**Computational search for a given longitudinal speed of sound in crystals of space group P4/mmm that contain tungsten**

The search concerns which of 13 crystals of space group P4/mmm that contain tungsten has a longitudinal speed of sound of 5.51 km/s to within 0.10 km/s. Candidates are evaluated one by one using PET-OMat-S in UPET.

Earlier calculations provide the volume per atom of every candidate, and these values are collected below.

| candidate | volume per atom (Å³) |
|---|---|
| TiRh2W | 14.913 |
| HfWO4 | 10.837 |
| RuW | 15.024 |
| Ta3W | 17.629 |
| WMoO6 | 14.130 |
| Nb5Cr4W | 15.417 |
| Ta2PtW | 16.973 |
| NiW | 13.369 |
| K2TiWO6 | 12.607 |
| TaRh6W | 14.561 |
| AlCu2W | 13.379 |
| Rh2WMo | 14.851 |
| RhW | 14.945 |

Candidates are selected on the basis that, for crystals of space group P4/mmm that contain tungsten, earlier results mostly link a larger volume per atom with a lower longitudinal speed of sound.

1. Nb5Cr4W is calculated first and gives 5.31 km/s.
2. A smaller volume per atom is sought next because the value is too low, and RhW, with a volume per atom of 14.945 Å³, gives 5.49 km/s.

The target of 5.51 km/s is thus met by this crystal, and no further candidates were examined.